A crystal with a target minimum direct gap among crystals of space group C2/m that contain selenium

To find which of 10 crystals of space group C2/m that contain selenium reaches a minimum direct gap of 1.681 eV (within 0.030 eV), I ran HSE06@PBE in GPAW 26.7.0 on one candidate after another. Before these calculations, the geometries had already been relaxed with PBE+D3(BJ).

These are the candidates and their mean atomic mass, which I already had.

```json
[
  {"candidate": "GaIn2Se3", "mean atomic mass (u)": 89.38},
  {"candidate": "SbSeS", "mean atomic mass (u)": 77.60},
  {"candidate": "Sn3Se2S4", "mean atomic mass (u)": 71.37},
  {"candidate": "Bi4TeSe5", "mean atomic mass (u)": 135.84},
  {"candidate": "HfPtSe4", "mean atomic mass (u)": 114.91},
  {"candidate": "Sn2Se3S", "mean atomic mass (u)": 84.40},
  {"candidate": "Mo2SeS3", "mean atomic mass (u)": 61.18},
  {"candidate": "BiSeS", "mean atomic mass (u)": 106.67},
  {"candidate": "SnSeS", "mean atomic mass (u)": 76.58},
  {"candidate": "NbSe2Br2", "mean atomic mass (u)": 82.13}
]
```

In earlier results for crystals of space group C2/m that contain selenium, the ones with a higher mean atomic mass mostly had a smaller minimum direct gap, which is what I used here.

The first run, on Sn3Se2S4, gives 1.717 eV. This is too high, so a crystal with a higher mean atomic mass is next: SnSeS, with 76.58 u. It gives 1.683 eV. So this crystal is the answer, after two runs.